**Finding the biaxial strain in the (110) plane that gives Na2S (antifluorite) a chosen mean nearest-neighbour distance**

The question is at which biaxial strain in the (110) plane the mean nearest-neighbour distance of Na2S (antifluorite) reaches 2.816 Å, within 0.001 Å. Calculations with PBEsol in Quantum ESPRESSO answer it. The available runs are limited to -3, -1.5, 0, +1.5 and +3 %.

At +3 %, the first run gives 2.820 Å. The next run uses +1.5 % and gives 2.816 Å. This choice follows from the last result, which was too high, and from the fact that stretching a crystal usually moves its atoms apart. This lies close enough to the target of 2.816 Å. The search stops after two runs.